**Finding a crystal with a chosen change in volume per atom among selenium-doped crystals**

Problem: among 12 selenium-doped crystals, find one with a change in volume per atom within 0.300 % of 4.174 %. Method: PBEsol, in the unnamed plane-wave code, calculating one candidate after another. From earlier calculations we already know the distance to the site's neighbours of every candidate. These values are collected in the following table.

```json
[
  {"candidate": "Bi2TeO2", "crystal structure": "I4/mmm", "defect": "Se-doped, cell of 25 atoms", "mean distance to neighbours (Å)": 3.681},
  {"candidate": "ScS", "crystal structure": "rock salt", "defect": "Se-doped, cell of 32 atoms", "mean distance to neighbours (Å)": 2.687},
  {"candidate": "NbO", "crystal structure": "Pm-3m", "defect": "Se-doped, cell of 24 atoms", "mean distance to neighbours (Å)": 2.412},
  {"candidate": "Zr5Te4", "crystal structure": "I4/m", "defect": "Se-doped, cell of 27 atoms", "mean distance to neighbours (Å)": 2.796},
  {"candidate": "Ga2S3", "crystal structure": "P6_1", "defect": "Se-doped, cell of 30 atoms", "mean distance to neighbours (Å)": 2.430},
  {"candidate": "Ba2SnO4", "crystal structure": "I4/mmm", "defect": "Se-doped, cell of 35 atoms", "mean distance to neighbours (Å)": 2.487},
  {"candidate": "MgO2", "crystal structure": "Pa-3", "defect": "Se-doped, cell of 48 atoms", "mean distance to neighbours (Å)": 1.820},
  {"candidate": "SrZrO3", "crystal structure": "Pnma", "defect": "Se-doped, cell of 40 atoms", "mean distance to neighbours (Å)": 2.492},
  {"candidate": "ZnSnO3", "crystal structure": "R-3", "defect": "Se-doped, cell of 40 atoms", "mean distance to neighbours (Å)": 2.461},
  {"candidate": "InN", "crystal structure": "rock salt", "defect": "Se-doped, cell of 32 atoms", "mean distance to neighbours (Å)": 2.569},
  {"candidate": "ZnHgS2", "crystal structure": "P6_3mc", "defect": "Se-doped, cell of 32 atoms", "mean distance to neighbours (Å)": 2.499},
  {"candidate": "Ta6C2N", "crystal structure": "P312", "defect": "Se-doped, cell of 27 atoms", "mean distance to neighbours (Å)": 2.391}
]
```

For selenium-doped crystals, earlier results suggest that the change in volume per atom tends to be smaller when the distance to the site's neighbours is larger. We let this guide the search.

The first candidate is Se-doped ScS, and its change in volume per atom comes out as 0.997 %. Since the value is too low, we look for a smaller distance to the site's neighbours. Se-doped Ta6C2N, at 2.391 Å, gives 4.246 %. This crystal meets the requirement, and we stop here after two runs.